**Locating the strain along [0001] under uniaxial stress at which Ti8C5 (R-3m) attains a given volume per atom**

Using tblite 0.8.0 with GFN1-xTB, we determine the strain along [0001] under uniaxial stress at which the volume per atom of Ti8C5 (R-3m) comes to 11.775 Å³, allowing a tolerance of 0.006 Å³. Runs are limited to -1.5, -0.75, 0, +0.75 and +1.5 %, and no intermediate settings are available.

Starting at 0 %, we obtain 11.838 Å³. So far the value is too high. It is known that stretching a crystal usually gives it more volume. The search therefore moves to -1.5 %, which gives 11.777 Å³. The target value is thus reached within the tolerance, and the search ends at this point.